Finding the pressure that gives Sc2BeP2S (P-6m2) a chosen mean nearest-neighbour distance

The question is which pressure brings the mean nearest-neighbour distance of Sc2BeP2S (P-6m2) to 2.2884 Å, within 0.0020 Å. Calculations with PBE in Quantum ESPRESSO 7.5 answer it. Runs are possible only at 0, 1.5, 3 and 6 GPa.

Run one is at 0 GPa. It gives 2.3146 Å. So far the result is too high. Since pressure usually brings the atoms closer together, the next setting is 1.5 GPa. It gave 2.3006 Å. A straight line through the last two runs reaches the target near 2.8 GPa. The nearest available setting is 3 GPa. It gives 2.2877 Å. This meets the target of 2.2884 Å within the tolerance. The search stops after three runs.